I looked for a crystal among 15 films that contain tellurium whose ionisation energy is 5.44 eV to within 0.06 eV, computing one at a time with PBEsol in GPAW.

Earlier calculations give the mean nearest-neighbour distance of each candidate:

\begin{tabular}{lrrr}
\hline
candidate & crystal structure & film & mean nearest-neighbour distance (Å) \\
\hline
NbBiTe4(110) & Imma & 5.7 Å & 2.70 \\
BaTe(110) & rock salt & 14.7 Å & 3.39 \\
KNaTe(001) & Pnma & 18.5 Å & 3.18 \\
BeCd4Te3Se2(010) & Cm & 8.7 Å & 2.51 \\
GeSnTeS(11-20) & R3m & 6.2 Å & 2.56 \\
GeSn2Te2Se(11-20) & P3m1 & 6.4 Å & 2.71 \\
SnPb2TeSe2(100) & Immm & 4.3 Å & 2.83 \\
GaAgTe2(110) & I-42d & 4.4 Å & 2.58 \\
Sn2TeSe(11-20) & R-3m & 4.3 Å & 2.79 \\
CdSiTeC(11-20) & P3m1 & 5.8 Å & 2.07 \\
Na2Li2TeSe(11-20) & R3m & 9.4 Å & 2.70 \\
GeTe(11-20) & R3m & 6.2 Å & 2.67 \\
SrTe(110) & rock salt & 9.4 Å & 3.21 \\
Zn4Te2SeS(11-20) & P3m1 & 8.2 Å & 2.42 \\
ZnCdTe2(110) & I-42d & 6.7 Å & 2.62 \\
\hline
\end{tabular}

The choice uses a trend from earlier results for films that contain tellurium: where the mean nearest-neighbour distance is larger, the ionisation energy is mostly lower.

The first candidate is GeTe(11-20), with an ionisation energy of 4.77 eV.

Too low. A smaller mean nearest-neighbour distance should help, so the next candidate is Zn4Te2SeS(11-20), with a mean nearest-neighbour distance of 2.42 Å. It gives 5.48 eV.

This crystal fits, so the search stops.